**Screening of crystals that contain indium by Fermi velocity**

To find which of 10 crystals that contain indium has a Fermi velocity of 3.227 ×10⁵ m/s within 0.300 ×10⁵ m/s, calculations with WC in Elk 10.4.9 were carried out candidate by candidate. Prior to these calculations, the structures were relaxed with r2SCAN. The candidates are listed below together with their known mean atomic mass.

```
candidate             mean atomic mass (u)
InSb (rock salt)                     118.3
LaIn (CsCl type)                     126.9
HfInCu2 (Heusler)                    105.1
ScInPt2 (Heusler)                    137.5
In2Pt (antifluorite)                 141.6
ScInCu2 (Heusler)                     71.7
LiIn2Ge (Heusler)                     77.3
YInCu2 (Heusler)                      82.7
InP (WC type)                         72.9
LaInN2 (P4/mmm)                       70.4
```

For crystals that contain indium, earlier results indicate that the Fermi velocity is mostly higher where the mean atomic mass is higher. This was taken into account when the candidates were chosen.

The calculation for ScInCu2, taken first, gave 6.063 ×10⁵ m/s.

The target having been exceeded, LaInN2 was chosen for its lower mean atomic mass of 70.4 u. Its calculation gave 2.978 ×10⁵ m/s.

This crystal was therefore identified as the one sought, after two runs.